At which thickness of a film with (11-20) faces does the mean nearest-neighbour distance of Ge3C (P3m1) reach 2.05 Å, within 0.01 Å? This is answered here by calculations with PBE in GPAW. Keep in mind that runs exist only for 3.6, 5.5, 7.3 and 9.1 Å, so the answer must be one of these settings.

Run one is made at 7.3 Å. It gives 2.10 Å.

Since the result is too high and a single run gives no direction, the next calculation is at 5.5 Å. The result is 2.05 Å.

Since this lies within the tolerance, the search is finished.